Which of 11 crystals that contain hafnium has an elastic constant C44 of 167 GPa, within 6 GPa? The elastic constant C44 is calculated with PET-OMat-S in UPET, one candidate at a time.

For each candidate, the formation energy is known from earlier calculations:

```
candidate	formation energy (eV/atom)
Hf2Nb3N5 (R-3m)	-1.30
HfPdRuSi2 (I-4m2)	-0.70
CeHfN2 (P4/mmm)	-1.55
HfNi4Sn (F-43m)	-0.39
SrHfBi2Sb4 (P4/mmm)	-0.18
HfMoN (P3m1)	-0.83
Hf6FeTeS (P-6)	-0.50
Hf4NbCrN6 (P-3m1)	-1.45
Hf4AlN3 (P6_3/mmc)	-1.47
Rb2HfCdSe4 (P-6m2)	-0.82
Hf4Sn3 (P6/mmm)	-0.07
```

The search draws on a trend seen earlier for crystals that contain hafnium: a higher formation energy mostly comes with a lower elastic constant C44.

The search begins with Hf6FeTeS, which gives 71 GPa. To bring the value up, Hf4NbCrN6 is chosen for its lower formation energy of -1.45 eV/atom. It yields 171 GPa. The search therefore ends: this is the crystal sought.